Which of 12 crystals of space group P3m1 has a minimum optical phonon frequency of 16.87 cm⁻¹, within 3.00 cm⁻¹? The minimum optical phonon frequency is calculated for one candidate at a time, with PBE in VASP 6.6.1.

Earlier calculations give the mean nearest-neighbour distance of each candidate. The table lists these values.

| candidate | mean nearest-neighbour distance (Å) |
|---|---|
| Mg2BeAsP | 2.50 |
| Zn3Te2Se | 2.58 |
| Zn3HgSe4 | 2.51 |
| Al3BiSbP | 2.55 |
| CdGePN | 2.07 |
| Al2GaInN4 | 1.95 |
| CdSiSbN | 2.09 |
| LiYSeO | 2.18 |
| Pb6TeSe5 | 3.06 |
| Al3SbPN | 2.19 |
| Hg3SeS2 | 2.61 |
| AlGa2Sb3 | 2.69 |

For crystals of space group P3m1, earlier results link the mean nearest-neighbour distance and the minimum optical phonon frequency. A larger mean nearest-neighbour distance mostly means a lower minimum optical phonon frequency. The choice of candidates follows this rule.

Zn3Te2Se is the first candidate. It gives 42.21 cm⁻¹. Since the value is too high, we move to a larger mean nearest-neighbour distance. The candidate is AlGa2Sb3 (2.69 Å), which gives 40.84 cm⁻¹. The value exceeds the target. Pb6TeSe5, whose mean nearest-neighbour distance is larger at 3.06 Å, is calculated next. It gives 18.95 cm⁻¹. This crystal meets the target. The search took three runs.